For Hf2TlC (P6_3/mmc), the aim is to locate the strain along [0001] under uniaxial stress at which the transverse strain equals −0.312 % within 0.060 %. The runs below were done with PET-OMAD-S in UPET 0.3.1. Calculations for this entry are available only at -3, -1.5, +1.5 and +3 %.

The opening run is made at −1.5 % and comes out at 0.330 %. The value so far is too high, and since a crystal that is stretched in one direction usually shrinks across it, the next setting to try is +3 %, which gives −0.601 %. Taking a straight line through the previous two runs, the target falls at about +1.6 %, and the closest setting that can be used, +1.5 %, produces −0.308 %. With this the result falls inside the tolerance, so no further runs are needed.

The following table gathers all of these runs in the order in which they were carried out.

```
strain (%)	transverse strain (%)
-1.5	0.330
3	-0.601
1.5	-0.308
```